Question: which of 11 crystals that contain ruthenium has a density of states near the Fermi level of 1.13 states/eV per atom, within 0.03 states/eV per atom? The density of states near the Fermi level is calculated one candidate at a time with PBEsol+SOC in VASP. Geometry relaxation was done separately, with r2SCAN.

The mean atomic mass is already known for every candidate:

\begin{tabular}{lr}
\hline
candidate & mean atomic mass (u) \\
\hline
Ca2LiRuO6 (I4/m) & 28 \\
NbAlRhRu (P4mm) & 81 \\
Pd3Ru (Cu3Au type) & 105 \\
Fe2RuSn (F-43m) & 83 \\
Ru2SiGe3 (P3m1) & 75 \\
Ba2TiRuO6 (P4/mmm) & 52 \\
NbPtRu2 (P4/mmm) & 123 \\
Ru2Mo (I4/mmm) & 99 \\
Pt3Ru5 (P-6m2) & 136 \\
MnRu (Imma) & 78 \\
TaNbRu3W (P4mm) & 127 \\
\hline
\end{tabular}

In earlier results for crystals that contain ruthenium, mean atomic mass and density of states near the Fermi level mostly rise together: a higher mean atomic mass goes with a higher density of states near the Fermi level. The next candidate is chosen on that basis. First candidate: MnRu, density of states near the Fermi level 1.04 states/eV per atom. Below target. Next is Fe2RuSn, with a higher mean atomic mass of 83 u: 0.67 states/eV per atom. Fe2RuSn went the wrong way despite its mean atomic mass, so the mean atomic mass alone does not decide. Continuing. To bring the value up, NbPtRu2 is chosen for its higher mean atomic mass (123 u). Result: 0.81 states/eV per atom. The result is too low. Moving to a higher mean atomic mass, Pt3Ru5 at 136 u gives 1.11 states/eV per atom. This crystal meets the target within the tolerance. The search stops here.